**Finding the share of Ta replaced by V that gives TaNbC2 (C2/m) the wanted lattice parameter c**

Using PBE in CP2K, we look for the share of Ta replaced by V at which the lattice parameter c of TaNbC2 (C2/m) equals 6.34 Å to within 0.01 Å. Keep in mind that calculations are available only at 0, 33.3, 66.7 and 100 %, so the answer has to be one of these settings.

Starting at 66.7 %, we find 6.20 Å.

Since the result lies below the target and a single run shows no trend, we add a run at 33.3 %. It gives 6.27 Å.

Since the last step helped but did not reach the target, we push on to 0 % and get 6.34 Å.

The run at 0 % gives 6.34 Å and meets the target of 6.34 Å, after three runs.